### Setting thickness of a film with (11-20) faces to reach a given ionisation energy in MgGeN2 (P3m1)

Search over thickness of a film with (11-20) faces for MgGeN2 (P3m1). Goal: ionisation energy = 4.64 eV within 0.02 eV. Runs: PBEsol+D3, SIESTA. Runs are available only at 6.4, 8, 9.6 and 11.2 Å.

Run 1, at 6.4 Å: 4.92 eV. Result of the first run is above the target. That run already sat at the limit of the range, so the search can only move one way. 8 Å gives 4.75 eV. Still short of the target. Further on at 9.6 Å gives 4.65 eV. That meets the tolerance. No further runs needed.